Goal: among 11 crystals that contain cadmium, find one with a band gap of 1.8 eV (tolerance 0.1 eV). Each candidate is calculated separately in GPAW at the HSE06@PBE level. All calculations start from structures relaxed with r2SCAN.

Listed below is the mean atomic mass of every candidate, known in advance.

```
candidate,structure,mean atomic mass (u)
Mg2Zn5CdO8,P1,38.5
Cd5Te4Se,R3m,115.1
Cd2Ge2N3Cl3,R3,51.8
In2CdTe4,I-42m,121.8
CdGeAs2,I-42d,83.7
In2CdS4,I-42m,67.2
Cd4CCl4,I4/mmm,67.1
Cd4SeS3,P-43m,78.1
Mg7CdO8,P3m1,25.7
Cd2PbTe2Se,Imm2,127.7
CsLuCdS3,Cmcm,86.1
```

Among crystals that contain cadmium, a higher mean atomic mass mostly goes with a smaller band gap, according to earlier results. The choice follows this. For CdGeAs2, taken first, the band gap is 0.2 eV. The result lies below the target. The next candidate therefore has a lower mean atomic mass: Mg7CdO8, at 25.7 u, which gives 2.6 eV. A straight line through the last two results puts the target at a mean atomic mass of about 45.0 u. Nearest among those left is Mg2Zn5CdO8 (38.5 u), which gives 2.8 eV. For Mg2Zn5CdO8 the value went the wrong way. The mean atomic mass alone does not decide the outcome. Since the value is too high, a crystal with a higher mean atomic mass is chosen next. This is Cd4SeS3, with 78.1 u, and it gives 1.8 eV. That matches. Search done after four runs.